From a set of 11 films that contain selenium, a crystal with a surface energy of 0.397 J/m², within 0.010 J/m², is to be found by successive PBE calculations with GPAW 26.7.0.

Earlier calculations provide the mean nearest-neighbour distance of every candidate, and these values are collected below.

```json
[
  {"candidate": "SnPbSe2(11-20)", "crystal structure": "R-3m", "film": "8.7 Å", "mean nearest-neighbour distance (Å)": 2.8140},
  {"candidate": "BeSe(11-20)", "crystal structure": "wurtzite", "film": "7.3 Å", "mean nearest-neighbour distance (Å)": 2.1777},
  {"candidate": "Pb5Se2S3(010)", "crystal structure": "Immm", "film": "9.2 Å", "mean nearest-neighbour distance (Å)": 2.9418},
  {"candidate": "TaNbSe8(100)", "crystal structure": "P422", "film": "12.0 Å", "mean nearest-neighbour distance (Å)": 2.5987},
  {"candidate": "AlAgTeSe(010)", "crystal structure": "Cc", "film": "4.4 Å", "mean nearest-neighbour distance (Å)": 2.5051},
  {"candidate": "GeSe2(110)", "crystal structure": "I-42d", "film": "15.0 Å", "mean nearest-neighbour distance (Å)": 2.3539},
  {"candidate": "HgSe(10-10)", "crystal structure": "P3_221", "film": "8.7 Å", "mean nearest-neighbour distance (Å)": 2.5199},
  {"candidate": "TlSe(10-10)", "crystal structure": "P6_3/mmc", "film": "9.0 Å", "mean nearest-neighbour distance (Å)": 2.9372},
  {"candidate": "Hg2SeS(11-20)", "crystal structure": "P3m1", "film": "4.3 Å", "mean nearest-neighbour distance (Å)": 2.5142},
  {"candidate": "ZnSe(110)", "crystal structure": "zinc blende", "film": "10.1 Å", "mean nearest-neighbour distance (Å)": 2.4387},
  {"candidate": "Cu2GeSe3(010)", "crystal structure": "Imm2", "film": "17.8 Å", "mean nearest-neighbour distance (Å)": 2.3948}
]
```

Earlier results for films that contain selenium show that a larger mean nearest-neighbour distance mostly goes with a lower surface energy, and this trend is used to guide the choice of candidates.

1. For Hg2SeS(11-20), chosen as the starting candidate, the surface energy is found to be 0.084 J/m².
2. Since this result is too low, a crystal with a smaller mean nearest-neighbour distance is selected next: GeSe2(110), with 2.3539 Å, which gives 0.401 J/m².

This crystal is therefore the one sought, and the search was ended after two runs.